Which of these 16 crystals of four elements has an elastic constant C33 of 54 GPa, within 10 GPa? We find out by calculating one candidate after another with SevenNet-0+D3(BJ) in SevenNet 0.13.0.

Earlier calculations give the formation energy for each candidate, as follows.

| candidate | structure | formation energy (eV/atom) |
|---|---|---|
| Zn5Te2Se2S | R3m | -0.5700 |
| KLiTa2O6 | R3 | -2.7215 |
| BiSbTeSe2 | R3m | -0.2877 |
| NaSn2BiO6 | P4/mmm | -1.5676 |
| LiTi2BiO6 | P4/mmm | -2.4498 |
| Ba3ZrSn2O9 | P-3m1 | -2.7148 |
| Zr2HfTiSe8 | I-42m | -1.1508 |
| NaBiAsBr | R3m | -0.7705 |
| SbAsTe2S | R3m | -0.1419 |
| LaTaSi2O8 | I-4m2 | -2.9317 |
| La2LuAlO6 | R-3 | -3.5311 |
| Ga2Tl2TeSe3 | P3m1 | -0.2736 |
| Sc4ZrTi2O12 | R-3 | -3.4148 |
| Zr2TiVS8 | P-3m1 | -1.3448 |
| ScAlInN3 | P3m1 | -1.0128 |
| CaZrI2O2 | P4mm | -2.6101 |

For crystals of four elements, earlier results point one way: a higher formation energy mostly comes with a lower elastic constant C33. The choice of candidate follows this.

The first crystal calculated is SbAsTe2S. Result: 43 GPa. Since that is too low, we pick a crystal with a lower formation energy, namely Ga2Tl2TeSe3 at -0.2736 eV/atom. It gives 31 GPa. Ga2Tl2TeSe3 moves us away from the target instead of toward it. The formation energy alone does not settle it. We go on searching. Since that is too low, we pick a crystal with a lower formation energy, namely Zn5Te2Se2S at -0.5700 eV/atom. It gives 98 GPa. The last two results, on a straight line, point to a formation energy of about -0.3753 eV/atom. BiSbTeSe2 is closest with -0.2877 eV/atom and gives 57 GPa. So this is the crystal we were looking for.